The task is to find, among 12 crystals of space group R3c, one whose minimum direct gap is 3.02 eV within 0.20 eV. Calculations use r2SCAN in VASP 6.6.1, one crystal at a time.

Candidates and their formation energy, known from earlier calculations:

```
candidate  formation energy (eV/atom)
ScBiO3                          −2.58
Ag3AsS3                         −0.18
MgTiO3                          −3.27
MgZrO3                          −3.45
Cu3PS3                          −0.22
Na3AsSe3                        −0.95
Cu3AsSe3                        −0.12
LiSbS3                          −0.47
AlGaO3                          −2.73
ZnSnO3                          −1.81
Ag3PS3                          −0.17
TiNiO3                          −2.51
```

Guide for crystals of space group R3c, from earlier results: a higher formation energy mostly comes with a smaller minimum direct gap. The search starts with Cu3AsSe3, which gives 0.94 eV. To bring the value up, ZnSnO3 follows, whose formation energy of −1.81 eV/atom is lower. Result: 1.97 eV. Too low, so next is AlGaO3, with its lower formation energy (−2.73 eV/atom). It comes out at 4.83 eV. On a straight line through the last two points, the target lies near a formation energy of −2.15 eV/atom. TiNiO3 (−2.51 eV/atom) is nearest and yields 2.25 eV. Joining the last two results by a straight line points to a formation energy of about −2.58 eV/atom. Among the rest, ScBiO3, at −2.58 eV/atom, is closest. Its result is 3.65 eV. No match found. The expected formation energy runs from −2.58 eV/atom to −2.51 eV/atom, based on the results so far and the search rule. No untried candidate lies in this interval. The nearest result was that of ScBiO3, at 3.65 eV.